Searching crystals that contain cadmium for a target volume per atom

Which of 10 crystals that contain cadmium had a volume per atom of 16.3 Å³, within 0.9 Å³? To find out, we calculated the volume per atom of one candidate at a time, using r2SCAN in VASP 6.6.1.

To guide the search, we used the mean atomic mass, which was already known for all candidates. The table below gives it.

| candidate | mean atomic mass (u) |
|---|---|
| Cd2SnPbP4 (I-4) | 84 |
| CdGeBi2 (I-42d) | 151 |
| ZnCd2O3 (P-3m1) | 56 |
| LiCdCl3 (cubic perovskite) | 45 |
| CdGeN2 (I-42d) | 53 |
| MgCdCo2O4 (Pm) | 40 |
| CsCdCl3 (cubic perovskite) | 70 |
| Cd3Te2Se (P3m1) | 112 |
| CdCuAgI4 (I-4) | 113 |
| ScTaCdAs (Pmmn) | 103 |

We used a trend seen in earlier results for crystals that contain cadmium: those with a higher mean atomic mass mostly had a larger volume per atom. This guided which candidate we picked.

We started with Cd3Te2Se. Its volume per atom was 33.1 Å³. This was too high, so next we chose a crystal with a lower mean atomic mass: LiCdCl3, whose mean atomic mass is 45 u. It gave 27.6 Å³. We were above the target. Following the rule of thumb, we tried MgCdCo2O4, whose mean atomic mass of 40 u is lower. The result was 12.8 Å³. At this point the search stopped without a match. Based on the results so far and the rule that guided the search, the crystal we wanted should have had a mean atomic mass between 40 u and 45 u, but none of the untried candidates fell in that range. The closest result came from MgCdCo2O4, with 12.8 Å³.